The question addressed was which of 8 crystals of space group P-6m2 would have a minimum optical phonon frequency of 190 cm⁻¹ with a tolerance of 4 cm⁻¹. Calculations with PBEsol in Quantum ESPRESSO were performed on one candidate at a time.

The following table records the volume per atom of the candidates, taken from calculations made earlier.

```
candidate  volume per atom (Å³)
HfTiN2                    10.38
Y2ScAlO6                  12.51
Ta2WCN2                   10.62
Na2LiSbO4                 13.05
Ca2BrCl3                  34.17
ZrWC2                     11.53
Mg2BrCl3                  26.46
AlGaIn2O6                 11.21
```

In earlier results for crystals of space group P-6m2, crystals whose volume per atom was larger mostly had a lower minimum optical phonon frequency. Candidates were chosen with this in mind. Na2LiSbO4 was calculated first, and its minimum optical phonon frequency was found to be 101 cm⁻¹. Being too low, the result led to the choice of HfTiN2, a crystal with a smaller volume per atom of 10.38 Å³, which yielded 192 cm⁻¹. With this result the search was complete, as the crystal met the target.